How to search crystals of three elements for a target shear modulus

Among 9 crystals of three elements, we look for one whose shear modulus comes to 16.36 GPa, allowing 3.00 GPa either way. We calculate the shear modulus with PET-MAD-S 1.6 in UPET 0.3.1, one crystal at a time.

The table below lists the mean nearest-neighbour distance of each candidate, known from earlier calculations.

\begin{tabular}{lrr}
\hline
candidate & structure & mean nearest-neighbour distance (Å) \\
\hline
Al2HgTe4 & I-4 & 2.667 \\
SrCaO2 & P4/nmm & 2.401 \\
Hf2SnN4 & Imma & 2.102 \\
WMo5N6 & C2/m & 2.168 \\
BeHgS2 & P3m1 & 2.204 \\
MgCu4S5 & I-4 & 2.257 \\
Pb7Se5S2 & C2/m & 3.032 \\
Hf3W2C5 & I-4m2 & 2.080 \\
LaLuF6 & P2/m & 2.265 \\
\hline
\end{tabular}

Let us use what is already known about crystals of three elements. For these crystals, earlier results show that a larger mean nearest-neighbour distance mostly comes with a lower shear modulus, and this helps us decide which candidate to try.

Our first choice is SrCaO2, and the calculation gives 65.73 GPa.

The result is above the target. Moving to a larger mean nearest-neighbour distance leads to Al2HgTe4, whose mean nearest-neighbour distance is 2.667 Å. The calculation gives 17.68 GPa.

Because this result is within the tolerance, this crystal is the one we were looking for.